### Na2Hf3Cl8 (R3m): adjusting biaxial strain in the (11-20) plane to reach a set band gap

The question was at which biaxial strain in the (11-20) plane the band gap of Na2Hf3Cl8 (R3m) reaches 0.232 eV, within 0.010 eV. We answered it with PBEsol calculations in VASP. The possible settings were 0, +1.5, +3 and +4.5 %, and runs were restricted to these.

At +3 %, the first calculation gave 0.208 eV.

Too low. With only one point the direction was unclear, so we ran a second calculation at +1.5 %, which gave 0.260 eV.

Results for +1.5 % and +3 %, two neighbouring settings, enclosed the target of 0.232 eV. Both lay outside the tolerance, so the search stopped without a match. Of the two, +3 % was closer with 0.208 eV, and a linear estimate put the target at about +2.3 %.